I want the mean nearest-neighbour distance of Fe2CoNi2Pt3 (Pmm2) to come to 2.537 Å, within 0.001 Å, and I search for the biaxial strain in the (001) plane that achieves this with EAM calculations in LAMMPS. I can only run the calculations at 0, +0.5, +1 and +1.5 %, so the answer must be picked from these settings.

The first calculation is at +1 %. It gives 2.527 Å.

Too low, but from one point I do not know which way to move. A second run at 0 % gives 2.539 Å.

With the target between the results at 0 % and +1 %, I go to +0.5 % next and obtain 2.533 Å.

No setting reaches the target within the tolerance. The neighbouring settings 0 % and +0.5 % give results on either side of 2.537 Å, but neither is close enough. The closest is 0 %, with 2.539 Å. A straight line between the two results reaches 2.537 Å at about +0.17 %.